Dependence of the mean nearest-neighbour distance of InB2N3 (single layer) on strain along the line at right angles to a shortest lattice vector under uniaxial stress

This section determines the strain along the line at right angles to a shortest lattice vector under uniaxial stress at which the mean nearest-neighbour distance of InB2N3 (single layer) reaches 1.5697 Å, within 0.0004 Å. The question is answered by calculations with PBE in Quantum ESPRESSO. For this purpose, computations are limited to the values 0, +0.75, +1.5 and +3 %.

The starting point is 0 %, which gives 1.5677 Å. It is known that stretching a crystal usually moves its atoms apart. As the value at this stage is too low, the search proceeds to +0.75 %, which gives 1.5698 Å.

This agrees with the target within the tolerance, so no further calculation is required. The exact target of 1.5697 Å would, according to interpolation between the runs, be attained at about +0.714 %.